# Searching crystals that contain palladium for a target density of states near the Fermi level

This search covers 12 crystals that contain palladium. The goal is a density of states near the Fermi level of 0.532 states/eV per atom within 0.040 states/eV per atom, and candidates are calculated one after another using PBEsol in CP2K 2026.2. Structural relaxation was done separately, with r2SCAN, ahead of the calculations reported here.

Each candidate's mean atomic mass is known beforehand and appears in the table below.

| candidate | structure | mean atomic mass (u) |
|---|---|---|
| Pd4Mo | R-3m | 104 |
| CaPdS2O | Cmcm | 45 |
| Pd4S | P-42_1c | 92 |
| PdTe | NiAs type | 117 |
| FePd | CsCl type | 81 |
| Cu3Pd | Cu3Au type | 74 |
| PdRuGe | P4/nmm | 93 |
| Co2PdSi6 | P-3m1 | 44 |
| Ni3Pd2RuSi3 | Amm2 | 64 |
| Ni2Pd2SiGe3 | Pm | 72 |
| PdSe | wurtzite | 93 |
| PdPtSi2 | Pmn2_1 | 89 |

In earlier results for crystals that contain palladium, candidates with a higher mean atomic mass mostly showed a higher density of states near the Fermi level. That trend guides the selection here. First up is PdPtSi2, with a calculated density of states near the Fermi level of 0.255 states/eV per atom. Since the value is too low, the next choice is Pd4Mo, whose mean atomic mass of 104 u is higher. It yields 1.218 states/eV per atom. Too high. We move to a crystal with a lower mean atomic mass, namely Pd4S (92 u), which gives 0.550 states/eV per atom. That meets the requirement, and this crystal is the one the search was after. The search took three runs.